Crystals that contain cadmium screened for a prescribed mean nearest-neighbour distance

A mean nearest-neighbour distance of 2.947 Å, within 0.020 Å, is the target of this search among 9 crystals that contain cadmium. For each candidate, the mean nearest-neighbour distance is obtained from a separate SCAN+rVV10 calculation in VASP.

The candidates are listed below together with their mean atomic mass, which is known beforehand.

```
candidate  structure  mean atomic mass (u)
Ba4CdO5         I4/m                    74
CdGeSe2       P4/mmm                    86
CdPbS2        P4/mmm                    96
CdPbS2          C2/m                    96
CdSe       rock salt                    96
CdSnSe2       P4/mmm                    97
CdSiAs2        I-42d                    73
CdPbSe2       P4/mmm                   119
Cd2TeSe        I-42d                   108
```

For crystals that contain cadmium, it is known from earlier results that a higher mean atomic mass is mostly accompanied by a larger mean nearest-neighbour distance. This trend is used to select the next candidate. As the first candidate, CdGeSe2 is calculated, and its mean nearest-neighbour distance comes out as 2.810 Å. A higher mean atomic mass is sought in the next candidate because the last result lies below the target. This leads to CdSnSe2, with 97 u, which gives 2.911 Å. The last result falls short of the target. A candidate with a higher mean atomic mass is therefore calculated: Cd2TeSe (108 u), which yields 2.694 Å. The result for Cd2TeSe moved away from the target, contrary to the rule of thumb, which shows that the mean atomic mass is not the only factor. The search is continued. A higher mean atomic mass is sought in the next candidate because the last result lies below the target. This leads to CdPbSe2, with 119 u, which gives 2.956 Å. This is within the tolerance around the target of 2.947 Å, so this crystal is the one sought. The search is ended after four runs.